Search over the biaxial strain in the (110) plane for a desired density of FeNi6Pt (P4/mmm)

For FeNi6Pt (P4/mmm), the aim is a density of 10.89 g/cm³ within 0.01 g/cm³. The biaxial strain in the (110) plane is varied, and each setting is calculated with SevenNet-l3i5 in SevenNet. The calculations are restricted to the following settings: -1, -0.5, 0, +0.5 and +1 %.

We begin at −1 %, which yields 11.07 g/cm³.

With the value too high, the choice of the next setting follows from the fact that stretching a crystal usually lowers its density. Accordingly, −0.5 % is tried next, and it yields 11.01 g/cm³.

From a straight line through the latest two values, the target falls at roughly +0.50 %. Running the nearest setting, +0.5 %, gives 10.89 g/cm³.

This is within the tolerance of the target, so the search ends here.